A crystal with the wanted band gap among crystals of space group I4_1/amd

Among 11 crystals of space group I4_1/amd, I looked for one with a band gap of 1.05 eV, within 0.20 eV, calculating one at a time with HSE06 in VASP.

The table below collects the mean nearest-neighbour distance of the candidates from earlier calculations.

```
candidate  mean nearest-neighbour distance (Å)
SrCu2O2                                  1.968
LaVO4                                    1.832
ScVO4                                    1.768
HfSiS4                                   2.198
TiO2                                     1.928
HfGeO4                                   1.798
SiO2                                     1.755
CaHfN2                                   2.208
ZrO2                                     2.069
CaCu2O2                                  1.936
MgHfN2                                   2.184
```

To choose, I relied on what earlier results show for crystals of space group I4_1/amd: where the mean nearest-neighbour distance is larger, the band gap is mostly smaller.

Starting with HfSiS4, I got a band gap of 2.68 eV. That is too high, so the next candidate needed a larger mean nearest-neighbour distance: CaHfN2, with 2.208 Å. It gave 1.08 eV. That matches the target of 1.05 eV, so the search among the crystals ended here after two runs.